### Density of crystals of space group Ima2: search for a target value

The aim is a crystal among 12 crystals of space group Ima2 whose density is 5.247 g/cm³, within 0.080 g/cm³. The density is obtained with PET-MAD-S 1.6 in UPET for one candidate after another.

Known values of the mean atomic mass for all candidates are given below.

| candidate | mean atomic mass (u) |
|---|---|
| ZnGeN2 | 41.5 |
| ZnSnN2 | 53.0 |
| InAlSb2 | 96.3 |
| SiGeSn | 73.1 |
| B2PN | 16.7 |
| ZrRuSi | 73.5 |
| GaAlP2 | 39.7 |
| RbYCdN2 | 63.0 |
| AlGa2InSb4 | 96.0 |
| MgZrN2 | 35.9 |
| GaSbP2 | 63.4 |
| ZnSiN2 | 30.4 |

Earlier data on crystals of space group Ima2 show that the density is mostly higher where the mean atomic mass is higher. This holds for crystals of space group Ima2 and directs the search. For ZnSiN2, the first candidate, the density comes out as 4.305 g/cm³. Too low, so the search moves to a higher mean atomic mass. ZnSnN2, with 53.0 u, gives 5.214 g/cm³. The crystal matches the target of 5.247 g/cm³. The search ends after two runs.